Using RPBE+D3 in GPAW 26.7.0, we calculate the shear modulus of 8 crystals of two elements one by one until a value of 41.0 GPa, within 0.8 GPa, turns up. From earlier calculations, the mean nearest-neighbour distance of each candidate is already known:

| candidate | mean nearest-neighbour distance (Å) |
|---|---|
| CdTe (wurtzite) | 2.840 |
| InP (wurtzite) | 2.567 |
| GaAs (wurtzite) | 2.483 |
| GaN (zinc blende) | 1.988 |
| AlAs (wurtzite) | 2.469 |
| GaP (zinc blende) | 2.392 |
| GaSb (zinc blende) | 2.678 |
| AlSb (zinc blende) | 2.680 |

We choose candidates with one rule in mind: in earlier results for crystals of two elements, those with a larger mean nearest-neighbour distance mostly had a lower shear modulus.

We start with GaSb. Its shear modulus comes out as 29.5 GPa. The result is below the target, which points to a crystal with a smaller mean nearest-neighbour distance. For InP, with a mean nearest-neighbour distance of 2.567 Å, the value obtained is 30.2 GPa. That's too low, so next is a crystal with a smaller mean nearest-neighbour distance: AlAs (wurtzite), at 2.469 Å. It gives 39.1 GPa. Because the result is too low, GaP is calculated next. Its mean nearest-neighbour distance of 2.392 Å is smaller, and it yields 49.2 GPa. The search comes up empty this time. Every result so far, together with the rule we followed, points to a mean nearest-neighbour distance between 2.392 Å and 2.469 Å for the wanted crystal. Yet no untried candidate has a value in that window. AlAs (wurtzite) came closest, with 39.1 GPa.